### Thickness of a film with (111) faces as a control on the mean nearest-neighbour distance of NiSi2 (fluorite)

At which thickness of a film with (111) faces does the mean nearest-neighbour distance of NiSi2 (fluorite) come to 2.3124 Å, within 0.0005 Å? Calculations with PBEsol in VASP are used to answer this. Runs are possible at 6.2, 9.3, 12.4 and 15.6 Å only, so the answer has to be one of these settings.

With the setting at 6.2 Å, the first result is 2.3046 Å. Starting at the edge of the range produced a result that was too low. The search therefore continues on the one remaining side with 9.3 Å, for which the calculation gives 2.3065 Å. That step was in the right direction yet too small. Going further, to 12.4 Å, gives 2.3126 Å. With this value inside the tolerance, the search stops after three runs.